I want to find the share of Si replaced by Ge at which Si5C3 (P-43m) has a mean nearest-neighbour distance of 2.000 Å, within 0.005 Å. For this I use PBE in GPAW. Runs are possible at 0, 40, 60, 80 and 100 %, and at no other settings.

My first calculation is at 100 %. It gives 2.107 Å. My first run used a setting at one end of the range, and the value came out too high. That leaves settings on one side only, so I try 80 % next, which gives 2.096 Å. I have not gone far enough yet, although the direction is right. At 60 % I get 2.037 Å.

From a straight line through the two latest points I estimate about 47 %. So I run at 40 %, the nearest setting available, and find 2.024 Å. A straight line through the last two runs reaches the target at about 3 %. The nearest setting available is 0 %, which gives 2.000 Å. That is within the tolerance, so I stop here.

For reference, here are all of these runs in the order I carried them out.

```
share replaced (%),mean nearest-neighbour distance (Å)
100,2.107
80,2.096
60,2.037
40,2.024
0,2.000
```